# Target density of AlGa3P4 (P3m1): search over strain along [0001] under uniaxial stress

Sought: the strain along [0001] under uniaxial stress that gives AlGa3P4 (P3m1) a density of 3.541 g/cm³, within 0.004 g/cm³. All runs were made with MACE-MPA-0 in MACE. No settings other than -2, -1, 0, +1 and +2 % were considered in the calculations.

At -2 %, the first run yields 3.606 g/cm³.

The next run used -1 %, which gave 3.585 g/cm³. This setting was chosen on the side indicated by physics, since stretching a crystal usually lowers its density and the preceding value was too high.

A linear estimate through the last two results gives about +1.1 %. The closest available setting, +1 %, is used next and yields 3.544 g/cm³.

The deviation from the target is within the tolerance. The search was therefore closed.